Lattice parameter c of GaIn3O6 (R3) as a function of share of In replaced by Sc

At which share of In replaced by Sc does the lattice parameter c of GaIn3O6 (R3) reach 14.2516 Å, within 0.0100 Å? Calculations with MACE-MPA-0 in MACE answer this. We can run at 0, 33.3, 66.7 and 100 %. No other settings are possible.

At 0 %, the first run yields 14.4578 Å.

The first run at an extreme setting gave a value that was too high. This leaves settings on one side only. We therefore try 33.3 %. The result is 14.4338 Å.

The value moved toward the target but did not reach it. A run further on, at 66.7 %, gives 14.3579 Å.

The direction was right, the step too short. So we continue to 100 %. The result is 14.2536 Å.

The result lies within the tolerance. No further runs are needed.